### Setting pressure to obtain a target volume per atom for ScS (rock salt)

At which pressure would the volume per atom of ScS (rock salt) come to 16.12 Å³, within 0.05 Å³? This was determined by PBEsol calculations in VASP 6.6.1. Only the settings 0, 2.5, 5 and 7.5 GPa were available for the runs.

At 0 GPa, the first run gave 17.10 Å³. Because pressure lowers the volume per atom, a result that was too high indicated which side to search next. The workflow ran 5 GPa and obtained 16.41 Å³.

A linear estimate from the last two runs put the target at about 7.1 GPa, so the next run was made at the nearest available setting, 7.5 GPa. It gave 16.11 Å³. The result lay close enough to the target of 16.12 Å³, so the search stopped here.